Here the task is to tune the pressure until the mean nearest-neighbour distance of ZrTi2N3 (P-3m1) is 2.1501 Å, within 0.0010 Å. The runs are done with PET-OMat-S in UPET 0.3.1. The settings you can choose from are 0, 2.5, 5 and 7.5 GPa, and nothing in between can be run.

Starting at 0 GPa, we obtain 2.1705 Å. The current value is too high. We know that pressure usually brings the atoms closer together. That points to 2.5 GPa as the next setting, and it gives 2.1632 Å. Drawing a straight line through the last two results, we expect the target at about 7.0 GPa. We run at the closest available setting, 7.5 GPa, and get 2.1496 Å. That meets the target of 2.1501 Å within the tolerance, and the search ends.